Here 10 crystals of space group R-3 are screened for a maximum zone-centre phonon frequency without LO shift of 680 cm⁻¹, with a tolerance of 20 cm⁻¹, by calculating one candidate after the other with SevenNet-l3i5 in SevenNet. For each candidate, the volume per atom is known from previous calculations and is shown below.

| candidate | volume per atom (Å³) |
|---|---|
| CoCu5Sn6 | 18.809 |
| MoGeH2O6 | 8.434 |
| CoSnO3 | 11.805 |
| La2TiGaO6 | 12.329 |
| Na2TaSbO6 | 12.049 |
| RbBrF6 | 16.814 |
| La2LuAlO6 | 12.917 |
| ZnSnO3 | 11.929 |
| La2ScAlO6 | 12.340 |
| Li2TaNbS6 | 19.083 |

Since earlier results for crystals of space group R-3 show that a larger volume per atom mostly comes with a lower maximum zone-centre phonon frequency without LO shift, that relation is used to decide which candidate to try.

Li2TaNbS6 was calculated first and gives a maximum zone-centre phonon frequency without LO shift of 429 cm⁻¹. Being too low, this calls for a candidate with a volume per atom that is smaller. RbBrF6, at 16.814 Å³, gives 555 cm⁻¹. As the result lies below the target, the search continues with La2LuAlO6, where the volume per atom is smaller at 12.917 Å³, and obtains 681 cm⁻¹. This is the one we were after, which ends the search after three runs.